The aim is to locate the biaxial strain in the (001) plane for which Si2CN4 (Aea2) has a mean nearest-neighbour distance of 1.487 Å, accurate to 0.001 Å, and MACE calculations at the MACE-MPA-0+D3(BJ) level serve this purpose. In practice this question can only be addressed at -2.4, -1.2, 0, +1.2 and +2.4 %, since these are the only settings at which runs are possible.

Starting at 0 %, one obtains 1.495 Å.

The result so far was too high, and since stretching a crystal usually moves its atoms apart, the next run used -1.2 %, which gave 1.487 Å. Since this meets the target of 1.487 Å within the tolerance, the search ended here, having required two runs in all.